## Locating a wanted density of states near the Fermi level among films that contain titanium

This entry identifies which of 12 films that contain titanium has a density of states near the Fermi level of 0.92 states/eV per atom, within 0.05 states/eV per atom. It calculates the density of states near the Fermi level for one candidate at a time with PBEsol in GPAW. The following table gives the mean nearest-neighbour distance of each candidate from earlier calculations.

| candidate | crystal structure | film | mean nearest-neighbour distance (Å) |
|---|---|---|---|
| HfTi2(11-20) | P-6m2 | 7.0 Å | 2.727 |
| Ti2N(001) | rutile | 7.5 Å | 1.993 |
| TiNiSi4(11-20) | R-3m | 5.5 Å | 2.328 |
| TiRu(110) | CsCl type | 12.9 Å | 2.594 |
| Ti3Nb2(0001) | – | 12 Å, Nb at the surface | 2.871 |
| ZrTiSi4(001) | C2/m | 21.7 Å | 2.505 |
| TiTaSi2(010) | P-6m2 | 8.7 Å | 2.567 |
| Ti2HgSn(110) | Pmmm | 7.3 Å | 2.843 |
| TiVSi4(010) | Amm2 | 5.2 Å | 2.470 |
| TiVNiGe(100) | Pmn2_1 | 4.2 Å | 2.380 |
| TiIrO4(100) | Cmmm | 6.4 Å | 1.891 |
| Ti2SiGe(100) | Pmn2_1 | 3.7 Å | 2.526 |

The search relies on a trend from earlier results for films that contain titanium: where the mean nearest-neighbour distance is larger, the density of states near the Fermi level is mostly higher as well.

1. A calculation for ZrTiSi4(001), the first candidate, gives a density of states near the Fermi level of 0.22 states/eV per atom.
2. Since the value lies below the target, the search picks Ti3Nb2(0001), whose mean nearest-neighbour distance of 2.871 Å is larger. It gives 1.75 states/eV per atom.
3. A straight line through the last two results puts the target at a mean nearest-neighbour distance of about 2.672 Å. Among the remaining candidates, HfTi2(11-20) comes nearest (2.727 Å) and gives 1.85 states/eV per atom.
4. With HfTi2(11-20), the result drifts away from the target, so the rule based on the mean nearest-neighbour distance does not hold here. Since the value lies above the target, the search picks Ti2SiGe(100), whose mean nearest-neighbour distance of 2.526 Å is smaller. It gives 0.94 states/eV per atom.

The crystal therefore fits the target, which ends the search.